What pressure puts the density of Y2GaInO6 (P-6m2) at 5.927 g/cm³? Within 0.010 g/cm³ is good enough. We try settings one by one with LDA in SIESTA 5.4.2. We can't pick any setting we like. We can run at 0, 1.5, 3 and 6 GPa, and only there.

The first run is at 0 GPa, and it gives 5.879 g/cm³. Our value is too low. Because pressure raises the density, the next step is 3 GPa. It gives 5.978 g/cm³. Draw a straight line through the last two runs. It hits the target at about 1.5 GPa. The nearest setting we can use is 1.5 GPa. There we get 5.928 g/cm³. This one is within the tolerance. So we are finished. It took three runs.